This record asks which of 12 crystals of space group Pm has a band gap of 3.71 eV, to within 0.10 eV. The band gap is calculated for one candidate at a time with PBEsol in GPAW 26.7.0. The crystal structures had been relaxed beforehand with r2SCAN, not with the method used for these calculations. The candidates and their previously known mean atomic mass are listed here.

```
candidate	mean atomic mass (u)
ZrHfTiRuN4	59.3
Sc3In2As3N8	43.8
ZnCd3Se4	89.8
Si5GeN8	23.2
Ti2SnPb3O9	65.3
B12Bi2SbAs3P6	45.0
Al3Ga5C6	35.8
TiTaVWC2	81.3
Si3Ge3N8	29.6
Si2GeN4	26.4
Al2RhRu	64.5
Hf2V2Si3Ge	77.0
```

For crystals of space group Pm, earlier results link a higher mean atomic mass to a smaller band gap in most cases, so candidates were chosen with this in mind.

1. The first candidate is TiTaVWC2, with a band gap of 0.00 eV.
2. The value is below the target, so Si2GeN4 is chosen for its lower mean atomic mass of 26.4 u. Its result is 3.67 eV.

As this is close enough to the target of 3.71 eV, no further crystals were examined.